# The density of crystals of space group Imm2: a targeted search

Among 11 crystals of space group Imm2, a crystal is sought whose density equals 7.31 g/cm³ to within 0.30 g/cm³. Candidates are calculated one after the other with PBEsol in VASP 6.6.1. The table below lists the candidates together with their mean atomic masses, which are already known.

```
candidate,mean atomic mass (u)
PbTe2,154.1
LuAg3P2,93.4
PbTe,167.4
AuAs,135.9
LiH3O2,7.0
AgI,117.4
MgSe,51.6
InP,72.9
Mg4H7F,10.3
HCl,18.2
ScAl2As3,53.9
```

Among crystals of space group Imm2, a higher mean atomic mass has mostly gone with a higher density in earlier results, and the search makes use of this.

1. The first candidate is HCl, whose density comes out as 1.49 g/cm³.
2. With the value too low, PbTe2 is chosen next for its higher mean atomic mass of 154.1 u. Its result is 7.38 g/cm³.

This crystal is therefore the one sought, and the search ends.